This search concerns Al2GaN3 (C222): which biaxial strain in the (100) plane brings its volume per atom to 11.122 Å³, within 0.020 Å³? Each run is a calculation with PET-OMat-S in UPET 0.3.1. Only the settings 0, +1, +2 and +3 % are available for runs.

Starting at +2 %, the result is 11.229 Å³. As stretching a crystal usually gives it more volume, and the present result is too high, the setting 0 % lies on the appropriate side. Its run gives 11.011 Å³. By a linear estimate from the last two runs, the target lies near +1.0 %. The closest available setting, +1 %, gives 11.124 Å³. This value meets the tolerance, and no further runs are needed.